At which share of Rb replaced by Na does the mean nearest-neighbour distance of RbMgF3 (cubic perovskite) come to 2.137 Å, within 0.005 Å? This was determined from PBE calculations in VASP. Within this study, runs can be made at 0, 25, 50, 75 and 100 % and at no other setting.

A first calculation at 0 % results in 2.232 Å. 50 % was tried next, because the first run, made at the end of the range of settings, gave a value that was too high and left candidates on one side only. It gave 2.179 Å. At 100 %, the setting closest to the linear estimate of 90 %, the result is 2.136 Å. This lies within the tolerance, and the search for 2.137 Å ended after three runs.

For completeness, the table below gives every run described above in chronological order.

\begin{tabular}{lr}
\hline
share replaced (\%) & mean nearest-neighbour distance (Å) \\
\hline
0 & 2.232 \\
50 & 2.179 \\
100 & 2.136 \\
\hline
\end{tabular}